Using vdW-DF-C09 in SIESTA, we calculate the effective electron mass of 10 crystals that contain magnesium one by one until a value of 0.523 mₑ, within 0.008 mₑ, turns up.

The table below lists the band gap for each candidate, taken from earlier calculations.

| candidate | band gap (eV) |
|---|---|
| Mg3ZnO4 (C2/m) | 3.21 |
| Mg4CdS5 (I-4m2) | 2.74 |
| MgZn2CdO4 (Pm) | 0.86 |
| Mg2Zn4Te3S3 (Cm) | 0.81 |
| MgAl2SiO6 (P-6m2) | 1.38 |
| Mg2SeS (P3m1) | 2.64 |
| MgPb2TeSe2 (P-3m1) | 0.51 |
| MgZn5Te3S3 (P31m) | 0.30 |
| MgF2 (rutile) | 6.84 |
| Mg4Zn2Te3S3 (Cm) | 1.21 |

Earlier results for crystals that contain magnesium point to a trend. A larger band gap mostly comes with a larger effective electron mass, so we pick candidates accordingly.

The first candidate is MgZn2CdO4, with an effective electron mass of 0.179 mₑ.

The result is below the target, which points to a crystal with a larger band gap. For MgF2, with a band gap of 6.84 eV, the value obtained is 0.522 mₑ.

This is the crystal we were looking for, so the search ends here.